For Ca3P2 (P-3m1), the strain along [11-20] under uniaxial stress is sought that gives a band gap of 0.511 eV to within 0.010 eV. Each setting is evaluated with LDA in SIESTA. Because the runs were restricted to -2, -1, 0, +1 and +2 %, intermediate settings are not considered here.

At 0 %, the initial calculation yields 0.594 eV. A second run at −2 % serves to find the direction, as the first value is too high. This run yields 0.785 eV. According to a linear estimate from the last two runs, the target lies at about +0.9 %. A run at the nearest available setting, +1 %, gives 0.549 eV. Further along in the same direction, at +2 %, the calculation gives 0.510 eV, as the previous step was too short. Since the target of 0.511 eV is met within the tolerance, the search stops here.